### The pressure at which LaFeSi (P4/nmm) reaches a chosen density of states near the Fermi level

The density of states near the Fermi level of LaFeSi (P4/nmm) depends on the pressure, and the task is to find the setting at which it equals 0.799 states/eV per atom within 0.007 states/eV per atom. All calculations use r2SCAN in the unnamed code. It should be kept in mind that the runs are restricted to the settings 0, 5, 10 and 15 GPa.

The first calculation, at 0 GPa, gives 0.905 states/eV per atom.

With the first run at an extreme setting and its value too high, all remaining choices lay on one side. Of these, 10 GPa was taken next. Its result was 0.804 states/eV per atom. This result lies close enough to the target, so no further runs are needed.